**Pressure required for a target mean nearest-neighbour distance of CaMgSO (R3m)**

Target: a mean nearest-neighbour distance of 2.449 Å for CaMgSO (R3m), within 0.003 Å, set by pressure. Runs use PBE in SIESTA 5.4.2. Runs can be performed at 0, 2.5, 5 and 7.5 GPa and at no other setting.

The first run, at 2.5 GPa, gives 2.427 Å.

The value so far is too low. Since pressure usually brings the atoms closer together, the next setting is 0 GPa, which gives 2.448 Å. The target 2.449 Å is met within the tolerance, which ends the search after two runs.